Finding the biaxial strain in the (001) plane at which Zn2CdO3 (Cmc2_1) reaches a target density

Here the task is to tune the biaxial strain in the (001) plane until the density of Zn2CdO3 (Cmc2_1) is 5.807 g/cm³, within 0.010 g/cm³. The runs are done with MACE-MPA-0 in MACE 0.3.16. The settings you can choose from are -2, -1, 0, +1 and +2 %, and nothing in between can be run.

Our first run is at 0 %. The result is 5.854 g/cm³.
We move to +1 %, since the value so far is too high and stretching a crystal usually lowers its density. This run gives 5.800 g/cm³.
The result is within the tolerance, and the search is finished after two runs.